At which pressure does Mg5PbSe3S3 (Cm) attain a minimum direct gap of 2.40 eV, to within 0.02 eV? This was determined from PBEsol calculations performed with VASP. Calculations are available only at the following settings: 0, 2, 4 and 8 GPa.

The search started at 0 GPa with a result of 2.50 eV. A value above the target at the limiting setting restricted the search to the settings on the opposite side. Accordingly, 2 GPa was chosen for the second run, and it gave 2.46 eV.

A straight line through the last two runs reaches the target at about 5.0 GPa. The nearest available setting, 4 GPa, gives 2.40 eV. With the target of 2.40 eV reproduced within the tolerance, the search is complete.